Calculations with PBEsol in SIESTA are used to find the pressure at which the mean nearest-neighbour distance of In3Cu2Sn (Amm2) comes to 2.8224 Å, within 0.0040 Å. For this question, results can be obtained at 0, 1.5, 3 and 4.5 GPa only.

A first run was made at 0 GPa, giving 2.8335 Å.

The value obtained so far is too high. Since pressure usually brings the atoms closer together, the next run is made with 1.5 GPa, which gives 2.8160 Å.

No available setting meets the tolerance. The results for the neighbouring settings 0 GPa and 1.5 GPa enclose the target of 2.8224 Å, and the closer of the two is obtained with 1.5 GPa, at 2.8160 Å. Linear interpolation between them places the target at about 1.0 GPa.